Matching a wanted mean nearest-neighbour distance among crystals that contain aluminium

Which of 9 crystals that contain aluminium has a mean nearest-neighbour distance of 2.3032 Å, within 0.0200 Å? I calculated the mean nearest-neighbour distance with PBE in SIESTA, one candidate at a time.

For every candidate, the mean atomic mass is already known:

| candidate | mean atomic mass (u) |
|---|---|
| Al4NiCu2Ag (Pmmm) | 50.2 |
| Al2GaBAs4 (P-42m) | 54.3 |
| Al2Mo (P4/mmm) | 50.0 |
| SrHfAl2O6 (P4/mmm) | 41.6 |
| ScAlGaInO6 (R3) | 35.2 |
| Zr2AlTlO6 (Amm2) | 51.0 |
| HfAlWC (P-6m2) | 100.3 |
| K2ZrAl2O6 (R-3m) | 29.0 |
| Al4As3N (Amm2) | 43.3 |

Among crystals that contain aluminium, earlier results suggest that a higher mean atomic mass mostly goes with a larger mean nearest-neighbour distance. That gave me a way to choose. The first candidate is Zr2AlTlO6, and its mean nearest-neighbour distance comes out as 1.9930 Å. The value is too low, so the next candidate has a higher mean atomic mass: Al2GaBAs4, at 54.3 u, giving 2.2998 Å. At 2.2998 Å, Al2GaBAs4 hits the target. I needed two runs to get there.